# Identifying a crystal with the required Young's modulus from among crystals of space group R3m that contain selenium

Which of 8 crystals of space group R3m that contain selenium has a Young's modulus of 46.1 GPa, within 2.0 GPa? Candidates are calculated one by one, using PET-MAD-S 1.6 in UPET.

Earlier calculations give the following values of formation energy for the candidates.

| candidate | formation energy (eV/atom) |
|---|---|
| Be4CdSe2S3 | −0.975 |
| Zn6CdTe4Se3 | −0.669 |
| NaSbTeSe | −0.630 |
| MgPbSeS | −1.093 |
| Zr4Te3SeS4 | −1.498 |
| MgZn4SeS4 | −1.109 |
| Zn5Te3Se2 | −0.681 |
| NaAsTeSe | −0.499 |

Past results for crystals of space group R3m that contain selenium suggest that a higher formation energy mostly means a lower Young's modulus, and this is used to guide the search.

The first candidate is Zn5Te3Se2, with a Young's modulus of 68.3 GPa. The value exceeds the target. We therefore moved to NaAsTeSe, whose formation energy is higher at −0.499 eV/atom, and obtained 36.0 GPa. The straight line through the two latest results meets the target at a formation energy of about −0.556 eV/atom. Among the remaining crystals NaSbTeSe, with −0.630 eV/atom, is closest, and its result is 43.6 GPa. From the last two results, a linear estimate puts the target at a formation energy of roughly −0.673 eV/atom. Among those left, Zn6CdTe4Se3 is nearest with −0.669 eV/atom. It yielded 61.9 GPa. Search closed after four runs. On the results to date and the rule used to guide the search, the required crystal should have a formation energy between −0.669 eV/atom and −0.630 eV/atom. None of the candidates not yet tried falls within that range. The nearest result was that of NaSbTeSe, at 43.6 GPa.